At what biaxial strain in the (001) plane does the c-axis lattice thermal conductivity at 300 K of Cu2ZnSnSe4 (I-4) reach 6.58 W/(m K), within 0.10 W/(m K)? Calculations with r2SCAN in the unnamed code answer this. Runs are possible only at -2, -1, 0, +1 and +2 %.

At 0 %, the result is 7.29 W/(m K). That is too high. One run does not show which way to go, so we try +1 %. This gives 6.63 W/(m K). The target is 6.58 W/(m K), and this result lies within the tolerance. We stop here.